We are given 14 crystals that contain gallium and need one with a volume per atom of 9.674 Å³, to within 0.700 Å³. Candidates are calculated one by one using PBEsol in the unnamed plane-wave code.

We start from the mean atomic mass, which is known for all candidates:

| candidate | mean atomic mass (u) |
|---|---|
| AlGaIn2Sb4 (Cm) | 101.7 |
| AlGa2Ag3Se6 (C2) | 80.3 |
| Al2GaInP4 (P-4m2) | 45.3 |
| LiMg14Ga (Amm2) | 26.1 |
| Al2Ga4Sb3As3 (P3m1) | 76.9 |
| Ga4InN5 (R-3m) | 46.4 |
| Ti6AlGaC2 (P4/mmm) | 40.8 |
| LiMg6GaO8 (P4/mmm) | 21.9 |
| Ga4In2Sb3As3 (P3m1) | 91.5 |
| GaBAsN (P3m1) | 42.4 |
| Al2GaInSb2AsP (Cm) | 73.5 |
| AlGaBiP (P3m1) | 84.2 |
| Sc3GaN4 (Pmmm) | 32.6 |
| Ga3InBAs5 (R3m) | 70.9 |

Earlier results for crystals that contain gallium show that those with a higher mean atomic mass mostly have a larger volume per atom. This guides the choice of the next candidate.

For Al2GaInP4, the first candidate, the result is 21.507 Å³. To bring the result down, the search picks a crystal with a lower mean atomic mass: LiMg6GaO8 (21.9 u). It gives 9.255 Å³. With this crystal the search ends after two runs.